Setting pressure to reach a chosen lattice parameter a in ZnCu (CsCl type)

This brief records a search for the pressure that brings the lattice parameter a of ZnCu (CsCl type) to 2.89 Å, to within 0.01 Å, using PBE as implemented in Quantum ESPRESSO. Results can be obtained at 0, 2.5, 5, 7.5 and 10 GPa. Intermediate or additional settings are not available.

The search begins at 0 GPa, which gives 2.96 Å. At this stage the result is too high. It is known that pressure usually shortens the lattice parameters. The search therefore moves to 5 GPa, where the value is 2.92 Å. The last step went in the right direction but not far enough, so 7.5 GPa is tried next. It gives 2.91 Å. A linear estimate from the last two results places the target near 12.5 GPa. At 10 GPa, the closest setting available, the value is 2.89 Å. With this result inside the tolerance, the search stops.